**A wanted volume per atom for SiC (wurtzite), reached by changing the biaxial strain in the (10-10) plane**

This search looks for the biaxial strain in the (10-10) plane that gives SiC (wurtzite) a volume per atom of 10.2 Å³, within 0.1 Å³. All runs use PBEsol in VASP. The choice is limited to -1.2, 0, +1.2 and +2.4 %. Runs at other settings are not possible.

At 0 %, the first calculation gives 10.4 Å³. Current value: too high. Since stretching a crystal usually gives it more volume, the search moves toward −1.2 %. The run at −1.2 % gives 10.2 Å³. This is close enough. The search is complete after two runs.